Target: an electron affinity of 1.781 eV for SrS (rock salt), within 0.008 eV. The setting varied is thickness of a film with (001) faces, and each run uses HSE06@PBE in GPAW. All structures were relaxed with PBEsol before these calculations. Only the following settings can be calculated: 9, 12, 14.9 and 17.9 Å.

The first run, at 12 Å, gives 1.711 eV. The value is too low. With only one run the direction is unknown, so a second run follows at 9 Å, giving 1.622 eV. The last step increased the distance from the target. A run at 17.9 Å, on the other side, gives 1.786 eV. That is close enough to 1.781 eV, and the search finishes here.